## Searching over the biaxial strain in the (100) plane for a wanted volume per atom of ZnSiO3 (Imm2)

The task is to find the biaxial strain in the (100) plane at which ZnSiO3 (Imm2) has a volume per atom of 8.917 Å³. A deviation of 0.030 Å³ is allowed. Each run uses PBEsol in VASP 6.6.1. The runs are limited to -2.4, -1.2, 0, +1.2 and +2.4 %.

We begin with +2.4 %. This gives 9.097 Å³.

The result so far is too high. We know that stretching a crystal usually gives it more volume. So the next run uses +1.2 %. It gives 8.930 Å³.

The value lies within the tolerance. We stop after two runs.